Using the unnamed code with r2SCAN, we search for the strain along [0001] under uniaxial stress at which Cu2TeSe (P-6m2) reaches a Fermi velocity of 6.38 ×10⁵ m/s, within 0.01 ×10⁵ m/s. Calculations are available only at the following settings: -1.6, -0.8, 0, +0.8 and +1.6 %.

Our starting point is +1.6 %, which gives 6.18 ×10⁵ m/s. Since the first run already sat at one end of the range of settings and its value was too low, the remaining candidates all lie on one side of it. Of these, 0 % comes next, and it gives 6.32 ×10⁵ m/s. A straight line through the last two runs reaches the target at about -0.69 %. The nearest available setting is -0.8 %, which gives 6.39 ×10⁵ m/s. So the answer is -0.8 %, where the value is 6.39 ×10⁵ m/s. The search needed three runs.

The runs described above are set out in the next table, in the same order in which they were carried out.

```
strain (%)	mean Fermi velocity (×10⁵ m/s)
1.6	6.18
0	6.32
-0.8	6.39
```